Goal: a mean nearest-neighbour distance of 2.5643 Å, to within 0.0300 Å. The candidates are 9 crystals of three elements. MACE-MPA-0 calculations in MACE 0.3.16 are run for one at a time. The table lists the known mean atomic mass of each candidate:

```
candidate  structure  mean atomic mass (u)
Al3InS6           R3                  38.8
GeSnTe2           Cm                 111.6
Al2CuB6         R-3m                  20.3
MgZn3O4           Pm                  35.6
Mg3CdO4           Pm                  31.2
Ga2AsP         F-43m                  61.3
TiNbRu2       P4/mmm                  85.7
Hf2InC           R3m                 121.0
V2GaC       P6_3/mmc                  45.9
```

Earlier results for crystals of three elements show a trend. Those with a higher mean atomic mass mostly have a larger mean nearest-neighbour distance. This guides the choice.

The first candidate is V2GaC. Its mean nearest-neighbour distance comes out at 2.1873 Å. Below target, so the search turns to a higher mean atomic mass. TiNbRu2 has 85.7 u and gives 2.6762 Å. The value is above the target. Next is Ga2AsP, with a lower mean atomic mass of 61.3 u. It gives 2.4133 Å. Summary of the search: three runs in total, and no crystal found. Judging by the results and the guiding rule, the wanted mean atomic mass lies between 61.3 u and 85.7 u. No untried candidate has a value in this interval. Nearest was TiNbRu2, with 2.6762 Å.